Which of 9 crystals that contain silicon has a volume per atom of 15.7 Å³, within 0.4 Å³? The volume per atom is calculated with PBE+U in VASP 6.6.1, one candidate at a time. Each candidate's mean atomic mass is known beforehand and shown in the table below.

```
candidate,structure,mean atomic mass (u)
FeSi2Pb2O7,P-42_1m,53.20
Gd2Pt7SiP3,I-4m2,138.54
Eu3SiGe,Cmmm,111.32
Eu2AuPd3Si4,P-4m2,93.25
NaNiSiO4,P2_12_12_1,24.82
GdPt2SiGe,P4/nmm,129.62
Gd3CuSi2,Pnma,98.58
Li2MnSi2O6,C2/c,20.09
V3SiO8,I222,25.74
```

The choice is guided by earlier results for crystals that contain silicon: those with a higher mean atomic mass mostly have a larger volume per atom.

First, V3SiO8 is calculated, giving 9.4 Å³. Too low. Next comes Eu2AuPd3Si4, whose mean atomic mass is higher at 93.25 u, and it gives 18.7 Å³. FeSi2Pb2O7 follows, as its mean atomic mass of 53.20 u is lower and the last result was too high. The result is 15.2 Å³. Across three runs, the search did not find the wanted crystal. Going by the results and the guiding rule, its mean atomic mass ought to be between 53.20 u and 93.25 u. None of the untried candidates is in that range. The closest result came from FeSi2Pb2O7, at 15.2 Å³.